**How to set the biaxial strain in the (100) plane so that HfTi4N5 (I4/m) reaches a chosen mean nearest-neighbour distance**

At what biaxial strain in the (100) plane does HfTi4N5 (I4/m) reach a mean nearest-neighbour distance of 2.1082 Å, to within 0.0020 Å? Calculations with PET-OMat-S in UPET can settle this. You can't pick an arbitrary value here. Runs are possible only at -4.5, -3, -1.5 and 0 %.

The run at 0 % is the starting point, and it yields 2.1119 Å.

At this point the result is too high. The physics helps here: stretching a crystal usually moves its atoms apart. So -3 % is the sensible next step, and it returns 2.0777 Å.

The target now lies between the results at -3 % and 0 %, so the next run is at -1.5 %, in between. It gives 2.1019 Å.

So the search finishes without a setting that works. The target 2.1082 Å lies between the values for the adjacent settings -1.5 % and 0 %, and neither is within tolerance. 0 % is the nearer of the two at 2.1119 Å. Drawing a straight line between them gives an estimate of about -0.6 %.